Using biaxial strain in the (110) plane to adjust the in-plane stress of Cu3N (ReO3 type)

Our task is to find the biaxial strain in the (110) plane that brings the in-plane stress of Cu3N (ReO3 type) to 1.406 GPa, within 0.300 GPa. Each trial is a calculation with r2SCAN, run in VASP. The available settings are limited to -1.6, -0.8, +0.8 and +1.6 %. Other settings cannot be computed.

At +1.6 %, the starting point, the value comes out as 2.648 GPa. Here the result is too high. Since more stretching needs more tensile stress, we can tell where to look rather than guess. The next run uses -0.8 %, and it yields -1.437 GPa.

From the last two points, a straight line predicts the target at roughly +0.87 %. At +0.8 %, the nearest available setting, we get 1.371 GPa. That is close enough to 1.406 GPa, and we can stop here.